Which of the 10 crystals that contain bismuth has a band gap of 0.9 eV, give or take 0.2 eV? I checked one candidate at a time with WC calculations in SIESTA. I have listed the volume per atom for every candidate below, as known from earlier calculations.

```
candidate	structure	volume per atom (Å³)
BiF3	Fm-3m	11.66
K2ZnCdBi2	P-6m2	34.23
CuBi	NiAs type	21.32
CsRbBi2F8	P2/m	18.50
MnBi	NiAs type	22.47
AgBiSe2	R3m	29.67
In2BiAs	P-4m2	33.40
Cu7Ag2Sn2Bi	P3m1	15.61
KBiO2	R-3m	17.38
NaHf2BiO6	P4/mmm	13.53
```

Among crystals that contain bismuth, a larger volume per atom has mostly gone with a smaller band gap in earlier results. That steered which candidate I picked next.

1. The first candidate was In2BiAs, and its band gap came out as 0.0 eV.
2. With the result too low, AgBiSe2 came next because of its smaller volume per atom (29.67 Å³). It gave 1.0 eV.

This one fits, and the search ended after two runs.